Screening crystals that contain gallium for a target formation energy

Calculations with r2SCAN in VASP 6.6.1 were run on one candidate at a time to find which of 12 crystals that contain gallium had a formation energy of -2.92 eV/atom, within 0.05 eV/atom.

Values of mean atomic mass, available in advance for all candidates, are listed here.

| candidate | structure | mean atomic mass (u) |
|---|---|---|
| Ga3BAs4 | P3m1 | 64.96 |
| GaAg2 | P-62m | 95.15 |
| Ga2Ag9Sn | P-3m1 | 102.42 |
| Ga8AgAu | C222 | 86.26 |
| NaGaS2 | I-42d | 39.21 |
| ScGaO3 | C2/m | 32.54 |
| Sc3Al3Ga2P8 | Cmm2 | 37.69 |
| Ga2BiAs | P-4m2 | 105.84 |
| GaSnCl5 | Immm | 52.24 |
| Ga2TeSeS | Cc | 75.62 |
| MnGaSe2I | P2/m | 81.90 |
| GaInS3 | P6_3/mmc | 56.14 |

For crystals that contain gallium, earlier results indicated that formation energy mostly rose with mean atomic mass, with a higher mean atomic mass giving a higher formation energy. Candidates were chosen accordingly.

1. For the first candidate, Ga2BiAs, the calculated formation energy was -0.17 eV/atom.
2. The value was too high. The search moved to a lower mean atomic mass with ScGaO3 (32.54 u), which gave -2.91 eV/atom.

The tolerance was met with this crystal, and the search ended.